Candidates: 12 crystals of space group P-4m2. Wanted: a minimum direct gap of 2.326 eV, tolerance 0.080 eV. The minimum direct gap is computed candidate by candidate with PBEsol in CP2K 2026.2. Table of formation energies, one per candidate, from earlier calculations:

```json
[
  {"candidate": "LaTaO4", "formation energy (eV/atom)": -2.9794},
  {"candidate": "Zr3GeO8", "formation energy (eV/atom)": -2.9240},
  {"candidate": "NbInO4", "formation energy (eV/atom)": -2.1783},
  {"candidate": "SiC3", "formation energy (eV/atom)": 0.4039},
  {"candidate": "Ga4AsP3", "formation energy (eV/atom)": -0.3996},
  {"candidate": "Cs2K3AgTeO2", "formation energy (eV/atom)": -0.9670},
  {"candidate": "B2PN", "formation energy (eV/atom)": -0.3774},
  {"candidate": "Al4AsP3", "formation energy (eV/atom)": -0.5645},
  {"candidate": "ScNbO4", "formation energy (eV/atom)": -3.0507},
  {"candidate": "Zr3TiO8", "formation energy (eV/atom)": -3.3609},
  {"candidate": "In4AsP3", "formation energy (eV/atom)": -0.2228},
  {"candidate": "ScZnInC2", "formation energy (eV/atom)": 0.5368}
]
```

Known trend for crystals of space group P-4m2: as formation energy rises, minimum direct gap mostly falls. The choice of candidates follows this.

First: Ga4AsP3. Result: 1.213 eV. Too low. So the next pick has a lower formation energy. NbInO4, with −2.1783 eV/atom, gives 2.248 eV. This is the crystal the search was for. The search ends.